### Transverse strain of AlBAsN (P-6m2) as a function of strain along [11-20] under uniaxial stress

The task: find the strain along [11-20] under uniaxial stress at which the transverse strain of AlBAsN (P-6m2) comes to 0.223 %, within 0.040 %. The runs use PBE+D3(BJ) in GPAW. Only a limited set of settings is available. It consists of -2, -1, +1 and +2 %.

First try: -2 %. This gives 0.386 %.

Here the result is too high. It is known that a crystal that is stretched in one direction usually shrinks across it. Following this, we try +1 %. It yields -0.222 %.

Draw a straight line through the last two results. It hits the target at about -1.2 %. We run the nearest setting, -1 %, and get 0.200 %.

The result matches 0.223 % within the tolerance. We stop here.

The next table collects the runs described above. Their order is the order in which they were made.

| strain (%) | transverse strain (%) |
|---|---|
| -2 | 0.386 |
| 1 | -0.222 |
| -1 | 0.200 |